**Searching films that contain copper for a wanted work function**

Using PBE in the unnamed plane-wave code, candidates among 12 films that contain copper are calculated one by one until one has a work function within 0.04 eV of 4.16 eV. Known mean nearest-neighbour distances of the candidates, from earlier calculations, are listed below.

| candidate | crystal structure | film | mean nearest-neighbour distance (Å) |
|---|---|---|---|
| Ni2Cu2Ag2SnSb(110) | – | 9 Å, Sb at the surface | 2.61 |
| Al2Cu(100) | I4/mcm | 15.2 Å | 2.51 |
| CuAuSn8(100) | C222 | 13.3 Å | 2.74 |
| BaCu(10-10) | P6_3/mmc | 7.7 Å | 2.83 |
| Al4NiCu2(11-20) | R3m | 6.9 Å | 2.53 |
| AlCuAg(100) | I4mm | 4.7 Å | 2.59 |
| GaCoCuAs(010) | Pmn2_1 | 5.8 Å | 2.43 |
| Cu5Pt(100) | C2/m | 12.9 Å | 2.59 |
| Al5CoCu(001) | – | 13 Å, Cu at the surface | 2.49 |
| Mg3Zn4Cu2O9(010) | – | 15 Å, Cu at the surface | 1.95 |
| Cu3AuSn4(010) | C2/m | 4.3 Å | 2.59 |
| Cu2GeSe3(100) | Imm2 | 6.1 Å | 2.38 |

For films that contain copper, earlier results suggest that a larger mean nearest-neighbour distance mostly comes with a smaller work function. The candidates are picked with this in mind. First comes Cu3AuSn4(010). Its work function is 4.37 eV. Since the value is too high, the search moves to a larger mean nearest-neighbour distance. The choice is Ni2Cu2Ag2SnSb(110) (2.61 Å), which gives 4.29 eV. That is too high, so a crystal with a larger mean nearest-neighbour distance comes next: CuAuSn8(100), with a mean nearest-neighbour distance of 2.74 Å. It gives 4.18 eV. Since this result meets the target within the tolerance, this crystal is the answer.